Finding which of the 9 crystals that contain boron has a formation energy of -0.48 eV/atom, within 0.08 eV/atom, meant calculating the candidates one after the other, which I did with PBE in Quantum ESPRESSO. Each candidate's mean nearest-neighbour distance was already available from earlier calculations, and the table below lists them.

| candidate | mean nearest-neighbour distance (Å) |
|---|---|
| Co3Ni5B4 (Amm2) | 2.078 |
| SrLi8MgB4O12 (P2/m) | 1.631 |
| AlBN2 (P-6m2) | 1.674 |
| CuBF4 (Cmcm) | 1.499 |
| Al2BAsN4 (Pm) | 1.767 |
| LaIn3B4O12 (R32) | 1.552 |
| TiReB (Fmmm) | 2.346 |
| BP (rock salt) | 2.160 |
| FeNiB (Fmmm) | 2.135 |

The choice was guided by earlier results for crystals that contain boron, where those with a larger mean nearest-neighbour distance mostly also have a higher formation energy.

1. The first candidate was SrLi8MgB4O12, with a formation energy of -2.40 eV/atom.
2. That is too low, so next I took a crystal with a larger mean nearest-neighbour distance: BP, whose mean nearest-neighbour distance is 2.160 Å. It gave 0.64 eV/atom.
3. That is too high, so next I took a crystal with a smaller mean nearest-neighbour distance: Al2BAsN4, whose mean nearest-neighbour distance is 1.767 Å. It gave -0.47 eV/atom.

That matches -0.48 eV/atom, so this crystal is the one the search was after.